Out of 9 crystals that contain molybdenum, we want one whose formation energy comes to -2.143 eV/atom, with a tolerance of 0.080 eV/atom. The formation energy is computed with PBEsol in GPAW 26.7.0, one candidate after another.

Before starting, here is the mean atomic mass of every candidate, taken as known.

| candidate | mean atomic mass (u) |
|---|---|
| Nb2VMoO6 (R3) | 42.9 |
| NbMo2Se4 (C2/m) | 85.8 |
| Ti2Mo5 (C2/m) | 82.2 |
| TaW2Mo (F-43m) | 161.1 |
| Ti4W3MoSi8 (Pm) | 66.5 |
| ScGa4Mo2 (I4/mmm) | 73.7 |
| WMoTeO9 (P-3m1) | 45.9 |
| ZrMoC2 (P-6m2) | 52.8 |
| WMoO6 (Amm2) | 47.0 |

For crystals that contain molybdenum, earlier results suggest that the mean atomic mass and the formation energy rise together: a higher mean atomic mass mostly means a higher formation energy. The choice of candidate follows this rule. Our first candidate, ScGa4Mo2, gives a formation energy of -0.376 eV/atom. To bring the result down, we choose Nb2VMoO6, whose mean atomic mass of 42.9 u is lower. Its result is -2.199 eV/atom. This is the crystal we were looking for, so the search stops here.